**Searching among films that contain manganese for a target maximum atomic spin moment**

Goal: find which of 8 films that contain manganese has a maximum atomic spin moment of 2.9 μB, within 0.1 μB. We calculate the maximum atomic spin moment one candidate at a time with PBE in CP2K. Structures come from an earlier relaxation with LDA.

Each candidate's density of states near the Fermi level is known from previous calculations and listed below.

| candidate | crystal structure | film | DOS within 0.2 eV of the Fermi level (states/eV per atom) |
|---|---|---|---|
| MnZn2Ni(110) | P4/mmm | 7.4 Å | 0.66 |
| Mg2MnZn3S6(110) | – | 7 Å, Mg at the surface | 0.08 |
| MnAl2Ni(110) | P4/mmm | 5.9 Å | 0.69 |
| MnZn3Sn2S6(110) | – | 7 Å, Sn at the surface | 0.15 |
| MnCrGe2(110) | Heusler | 4.1 Å | 0.60 |
| MnPt3(111) | Cu3Au type | 6.7 Å | 1.04 |
| MnMoN2(11-20) | P6_3/mmc | 4.2 Å | 0.70 |
| MnZnS2(110) | – | 7 Å, Mn at the surface | 0.25 |

Among films that contain manganese, a higher density of states near the Fermi level mostly goes with a smaller maximum atomic spin moment in earlier results. We use that to guide the choice.

1. We started with MnZnS2(110). Its maximum atomic spin moment comes out at 4.5 μB.
2. Since the value exceeds the target, the next candidate is MnMoN2(11-20), whose density of states near the Fermi level is higher at 0.70 states/eV per atom. Its result is 2.1 μB.
3. A straight line through the last two results puts the target at a density of states near the Fermi level of about 0.55 states/eV per atom. Of those left, MnCrGe2(110) (0.60 states/eV per atom) is closest, and it gives 2.9 μB.

MnCrGe2(110) does it, with 2.9 μB. That is three runs in total.